We want the mean nearest-neighbour distance of MoSiC2 (R3m) to be 1.885 Å, give or take 0.001 Å. The setting we change is the thickness of a film with (11-20) faces. Each run is a PBE calculation in GPAW 26.7.0. Pick from 4.7, 6.2, 7.8 and 9.3 Å. Those are the only settings we can run.

First run: at 9.3 Å, we get 1.906 Å. The first run sat at one end of the settings, and the value was too high. There is nowhere to go but the other way. So the next run uses 7.8 Å, which gives 1.895 Å. Right direction, not far enough. We continue to 6.2 Å and get 1.885 Å. That is within the tolerance, so the search stops here.